**Finding the share of S replaced by Br that sets the distance to the site's neighbours of As2S3 (P2_1/c)**

Worked exercise: using rVV10 in the unnamed code, determine the share of S replaced by Br for which the distance to the site's neighbours of As2S3 (P2_1/c) equals 2.885 Å to within 0.020 Å. Only the settings 0, 2.78, 4.17 and 8.33 % can be computed. Intermediate values are not available.

A first calculation at 0 % yields 2.349 Å. With the first run made at a limit of the range and its value too low, settings on only one side are left for consideration. 4.17 % is selected next. The result is 2.821 Å. Since the last step helped without reaching the target, we carry on to 8.33 % and find 2.926 Å. No available setting meets the tolerance. The target, 2.885 Å, falls between the results at the neighbouring settings 4.17 % and 8.33 %, and the nearer of them is 8.33 %, giving 2.926 Å. Interpolating linearly between the two, we would reach the target at roughly 6.7 %.

Below, the runs just described are set out in the order in which they were carried out.

| share replaced (%) | mean distance to neighbours (Å) |
|---|---|
| 0 | 2.349 |
| 4.17 | 2.821 |
| 8.33 | 2.926 |